## Identifying, among molybdenum vacancies in crystals that contain nitrogen, a crystal of given defect formation energy

The aim is to identify, among 16 molybdenum vacancies in crystals that contain nitrogen, a crystal whose defect formation energy is 2.0 eV within 0.1 eV. Candidates are calculated sequentially with MACE-MPA-0, using MACE. Earlier calculations give the following values of maximum shift of a host atom for the candidates.

\begin{tabular}{lrrr}
\hline
candidate & crystal structure & defect & max. shift of a host atom (Å) \\
\hline
Nb2Mo2CN3 & P3m1 & Mo vacancy (next to 6 N), cell of 31 atoms & 0.16 \\
CrMo2N3 & P-6m2 & Mo vacancy, cell of 23 atoms & 0.18 \\
HfMoCN & P-6 & Mo vacancy (3-fold site), cell of 35 atoms & 0.41 \\
WMo3N4 & P-6m2 & Mo vacancy (site 2 of 2), cell of 31 atoms & 0.09 \\
W2MoN3 & P-6m2 & Mo vacancy, +2\% biaxial strain in the (0001) plane, cell of 23 atoms & 0.14 \\
Ti2Mo2CN & I-4m2 & Mo vacancy, cell of 29 atoms & 0.17 \\
Mo2N & P6\_3/mmc & Mo vacancy, cell of 23 atoms & 0.19 \\
TiNb2MoN4 & Pmm2 & Mo vacancy, cell of 31 atoms & 0.08 \\
AlW3Mo2N6 & Cm & Mo vacancy (site 2 of 2), cell of 35 atoms & 0.14 \\
TiMo3N4 & P-6m2 & Mo vacancy (site 1 of 2), +1.5\% biaxial strain in the (0001) plane, cell of 31 atoms & 0.17 \\
WMoN2 & P6\_3/mmc & Mo vacancy, cell of 31 atoms & 0.10 \\
TaWMoN3 & P3m1 & Mo vacancy, cell of 23 atoms & 0.16 \\
MoN & P6\_3/mmc & Mo vacancy (site 1 of 2), cell of 31 atoms & 0.14 \\
TaMoN2 & P-3m1 & Mo vacancy, cell of 35 atoms & 0.32 \\
CrMo3N4 & P-6m2 & Mo vacancy (site 2 of 2), cell of 31 atoms & 0.17 \\
CrWMo2N4 & P3m1 & Mo vacancy (site 2 of 2), cell of 31 atoms & 0.20 \\
\hline
\end{tabular}

The selection relies on a trend seen in earlier results for molybdenum vacancies in crystals that contain nitrogen: a larger maximum shift of a host atom mostly accompanies a higher defect formation energy.

The first candidate is the Mo vacancy in CrMo2N3, with a calculated defect formation energy of 0.9 eV. As the result lies below the target, the Mo vacancy in TaMoN2 is chosen next for its larger maximum shift of a host atom of 0.32 Å. It yields 0.4 eV. The value for the Mo vacancy in TaMoN2 runs counter to the rule of thumb and moves away from the target. Factors other than the maximum shift of a host atom evidently contribute, and further candidates are examined. With the value too low, the next choice is the Mo vacancy in HfMoCN, whose maximum shift of a host atom of 0.41 Å is larger. The calculation gives 2.0 eV. This meets the target within the tolerance, and the crystal sought is thus identified.